# Picking out one of the crystals that contain zinc by its minimum direct gap

Which of these 14 crystals that contain zinc has a minimum direct gap of 3.437 eV, within 0.100 eV? I calculated the minimum direct gap one candidate at a time with PBEsol in Quantum ESPRESSO. These runs start from structures that PBE had already relaxed. The candidates, with their mean atomic mass, which is known already:

| candidate | structure | mean atomic mass (u) |
|---|---|---|
| Mg3ZnO4 | C2/m | 25 |
| MgZnSeS | P3m1 | 50 |
| ZnSnO3 | C2/m | 46 |
| ZnBe3O4 | Amm2 | 20 |
| Mg3ZnO4 | R-3m | 25 |
| ScZnInO4 | R3m | 41 |
| MgZn2O3 | Cmc2_1 | 34 |
| Mg3ZnTe3Se | R3m | 75 |
| Zn3Pb3TeSe3S2 | P31m | 104 |
| ZnSn2PbO4 | I4mm | 72 |
| MgZnRh4O8 | F-43m | 45 |
| ZnPdO2 | Pmna | 51 |
| MgZnSe2 | R-3m | 62 |
| Mg2Zn2Te3Se | Pmm2 | 80 |

Among crystals that contain zinc, a higher mean atomic mass has mostly gone with a smaller minimum direct gap in earlier results, so the search uses that as a guide.

1. First candidate: ZnSn2PbO4. Its minimum direct gap comes out at 1.663 eV.
2. Too low. Going to a lower mean atomic mass, I picked Mg3ZnO4 (C2/m) (25 u), which gives 3.429 eV.

This crystal fits the target of 3.437 eV. The search ends here.